The aim is to find the biaxial strain in the (0001) plane at which the Fermi velocity of YB2 (P6/mmm) reaches 5.966 ×10⁵ m/s, to within 0.020 ×10⁵ m/s. The Fermi velocity is calculated with LDA (VWN) in FLEUR. The geometries were taken from an earlier relaxation with PBEsol. Calculations are available only at the following settings: -3.6, -2.4, -1.2 and 0 %.

The first setting tried is 0 %, and the value there is 6.044 ×10⁵ m/s.

The first run was made at a setting at one end of the range, and its value was too high, so only settings on one side remain. The next run therefore uses −2.4 %, which gives 5.810 ×10⁵ m/s.

Drawing a straight line through the last two results gives about −0.8 % for the target. The run is made at −1.2 %, the nearest available setting, and yields 5.967 ×10⁵ m/s.

This value is acceptable, being within the tolerance, and the search concludes with three runs in all.